At which biaxial strain in its plane does the mean nearest-neighbour distance of VWS4 (single layer) reach 2.4022 Å? We allow a tolerance of 0.0020 Å and find the answer with PBE calculations in VASP. Only the following settings are open to us for calculations: -3, -1.5, 0, +1.5 and +3 %. Any answer must come from one of these.

To start, we run the calculation at 0 %. It gives 2.3736 Å. The value so far is too low. We know that stretching a crystal usually moves its atoms apart, so the next setting should lie on the side this points to. We try +1.5 %, which gives 2.3866 Å. A linear estimate from the last two runs puts the target at about +3.3 %. The nearest setting we can use is +3 %, which gives 2.4009 Å. Because this is within the tolerance, the search is finished after three runs.